At which share of As replaced by Sb does the longitudinal speed of sound of CdSiAs2 (I-42d) reach 4.59 km/s, within 0.04 km/s? Calculations with HSE06 in VASP answer this. The available settings are 0, 25, 50, 75 and 100 %. No others can be used.

First, a run at 50 %. It gives 4.37 km/s.

The result falls short of the target. We need a second point to find the direction. At 0 % we get 4.83 km/s.

The last two runs suggest, on a straight line, about 26 %. So the next run is at 25 %, the nearest setting. It gives 4.59 km/s.

This is within the tolerance, and the search ends.